A prescribed volume per atom for KTiS2 (R-3m) and the biaxial strain in the (11-20) plane required to reach it

The following question is considered: at which biaxial strain in the (11-20) plane is a volume per atom of 22.1 Å³ obtained for KTiS2 (R-3m), within 0.1 Å³? It is answered by calculations with PBE in VASP. The settings open to calculation are restricted to -3, -1.5, 0, +1.5 and +3 %.

A value of 20.2 Å³ results from the first run, at -3 %. Because the current result is too low and stretching a crystal usually gives it more volume, the search proceeds to -1.5 %. The value found there is 20.7 Å³. From a straight line through the two most recent results, the target is expected at about +2.7 %. At +3 %, the closest setting available, 22.1 Å³ is obtained. With this result the target of 22.1 Å³ is reached within the tolerance, and the search is ended.